**Candidates for a target volume per atom among crystals of space group I4/mmm**

Objective: identify which of 14 crystals of space group I4/mmm has a volume per atom of 16.82 Å³, within 0.70 Å³. The volume per atom is calculated with SevenNet-l3i5 in SevenNet 0.13.0, one candidate at a time.

Each candidate's mean atomic mass is available in advance, as listed:

| candidate | mean atomic mass (u) |
|---|---|
| TaIn2Ni | 117.3 |
| SiGe2SnPb8 | 162.5 |
| Mg4CdO5 | 29.0 |
| Cd4CI4 | 107.7 |
| Ba2PbO4 | 78.0 |
| Ca4Sb2O | 60.0 |
| MnAu2 | 149.6 |
| Co5Ni4 | 58.8 |
| Sr2RhO4 | 48.9 |
| YSc2In2N5 | 47.8 |
| NbGe2 | 79.4 |
| HfCo2Si2 | 70.5 |
| CsCuO | 70.8 |
| Ca3Zr2O7 | 34.6 |

Among crystals of space group I4/mmm, mean atomic mass and volume per atom mostly rise together in earlier results: a higher mean atomic mass goes with a larger volume per atom. The search uses this.

1. Starting with HfCo2Si2, the calculated volume per atom is 13.39 Å³.
2. The last value is too low. Moving to a higher mean atomic mass, the next candidate is NbGe2, with 79.4 u. It gives 16.69 Å³.

This crystal is the one sought. The search is complete.